Target: a volume per atom of 12.56 Å³ for TiNiSi2 (P4/mmm), within 0.01 Å³. I vary the biaxial strain in the (010) plane and calculate with PBEsol, using the unnamed plane-wave code. Only -0.75, 0, +0.75 and +1.5 % can be computed, so I stay with those.

First run, at 0 %: 12.43 Å³.

I need to correct a value that is too low. Given that stretching a crystal usually gives it more volume, the setting to try is +1.5 %. It yields 12.56 Å³. This result is within the tolerance, so no further runs are needed.